# Search for a target band gap among crystals that contain arsenic

Which of 15 crystals that contain arsenic has a band gap of 3.3 eV, within 0.1 eV? The band gap is calculated for one candidate at a time with r2SCAN in GPAW. All structures are those obtained by prior relaxation with PBE.

For each candidate the mean atomic mass is known beforehand:

| candidate | structure | mean atomic mass (u) |
|---|---|---|
| Ga3AlAs4 | P-43m | 67 |
| K2AgAs | Cmcm | 65 |
| CoNiAs2 | Pnnm | 67 |
| GaInAsP | C2 | 73 |
| Li2NbAsO6 | R3 | 28 |
| Cu3AsSe4 | I-42m | 73 |
| Al6AsP5 | P31m | 33 |
| AlGa4Sb2As2P | Cm | 73 |
| AlGa7As8 | Cm | 70 |
| AlGa2InAs4 | Cm | 73 |
| B3SbAsP | P3m1 | 43 |
| Na4Au2SbAs | Amm2 | 85 |
| CaLiAlAs2 | Pmmm | 45 |
| In3AsP2 | I-4m2 | 80 |
| Al3AsP2 | Pmm2 | 36 |

Among crystals that contain arsenic, a higher mean atomic mass has mostly gone with a smaller band gap in earlier results. The choice of candidates follows this rule. For B3SbAsP, the first candidate, the band gap comes out as 0.7 eV. Since the value is too low, Li2NbAsO6 follows, with its lower mean atomic mass of 28 u. The result is 3.3 eV. The search ends here, as this crystal fulfils the requirement.